### Locating a desired value of density among crystals of space group P6_3/mmc

Among 11 crystals of space group P6_3/mmc, a crystal with a density of 3.53 g/cm³, within 0.30 g/cm³, was sought by calculating the density of one candidate after another with PW91 in SIESTA 5.4.2.

The following table lists the candidates with their previously known mean atomic masses.

| candidate | mean atomic mass (u) |
|---|---|
| KLiTe2 | 75.31 |
| InNiO3 | 44.30 |
| GeO2 | 34.88 |
| GaInO3 | 46.51 |
| SnO2 | 50.24 |
| Li2MgPb | 61.35 |
| Pd | 106.42 |
| SiO2 | 20.03 |
| Na3As | 35.97 |
| CsBa2 | 135.86 |
| Ni2Ge | 63.34 |

In earlier results for crystals of space group P6_3/mmc, the mean atomic mass and the density mostly rise together, and this relation guided which candidate came next.

The initial candidate, SiO2, has a calculated density of 1.88 g/cm³.

The result lies below the target, and the search moves to a higher mean atomic mass. For Na3As (35.97 u) the calculation yields 2.33 g/cm³.

The straight line connecting the two most recent results reaches the target at a mean atomic mass of about 78.48 u, so KLiTe2, with 75.31 u, is calculated next. It gives 3.46 g/cm³.

Its result meets the target of 3.53 g/cm³ within the tolerance, which identifies it as the crystal sought.